At which biaxial strain in the (001) plane does the density of Fe5Co4Pd (P4/mmm) reach 9.033 g/cm³, within 0.005 g/cm³? Calculations with PBEsol in VASP 6.6.1 answer this. Calculations are available only at -0.5, 0, +0.5 and +1 %.

The first result, at +1 %, is 8.967 g/cm³. 0 % comes next and gives 9.030 g/cm³. It was chosen because the value so far is too low and stretching a crystal usually lowers its density. The search therefore ends, since the result is within the tolerance.